This section shows how the share of Au replaced by Rh needed for a density of 15.45 g/cm³ in Au (fcc) can be found by calculation. We accept a deviation of 0.40 g/cm³ and use PBEsol in VASP. In the present case, a calculation can be run at 0, 25, 50, 75 and 100 % only.

We begin at 0 % and obtain 19.22 g/cm³.

Since the first run sat at the edge of the available settings and its value was too high, the remaining settings all lie on one side. Of these, 25 % is tried next and gives 17.92 g/cm³.

If we draw a straight line through the last two runs, it meets the target at roughly 73 %. We therefore take the nearest available setting, 75 %, and obtain 14.64 g/cm³.

The runs at 25 % and 75 % lie on either side of the target. We therefore choose 50 %, which lies between them, and obtain 16.40 g/cm³.

The search ends without a setting that meets the tolerance. The target of 15.45 g/cm³ lies between the results for 50 % and 75 %, which are neighbouring settings, but neither result is close enough. The closer of the two is 75 %, with 14.64 g/cm³. A straight line between the two results reaches the target at about 63 %.